For NaCNO (R3m), a volume per atom of 14.043 Å³ is wanted, within 0.200 Å³. The share of Na replaced by Li that gives it is found from PBE calculations in Quantum ESPRESSO. Runs are possible only at 0, 33.3, 66.7 and 100 %.

The search is started at 100 %. The result is 11.357 Å³.

Too low a value was returned by the first run. That run had been made at an extreme setting. For this reason the remaining candidates all lie on one side, and 33.3 % is taken next. The result is 14.101 Å³. The tolerance is met, so no further runs are needed.